The task is to find the biaxial strain in its plane at which Bi3Sb3Te6SeS2 (single layer) has a minimum direct gap of 0.972 eV, within 0.005 eV, using LDA calculations in GPAW. Runs are possible at -1.6, -0.8, 0, +0.8 and +1.6 %, and at no other settings.

At 0 %, the starting point, the result is 0.906 eV. With the value too low and no direction yet known, the next calculation goes to +0.8 %. It returns 0.882 eV.

The last two points, joined by a straight line, suggest about −2.20 %. Taking the nearest setting, −1.6 %, the result is 0.985 eV. With the target somewhere between the runs at −1.6 % and 0 %, a calculation at −0.8 % follows and yields 0.973 eV. That is within the tolerance, so the search ends after four runs.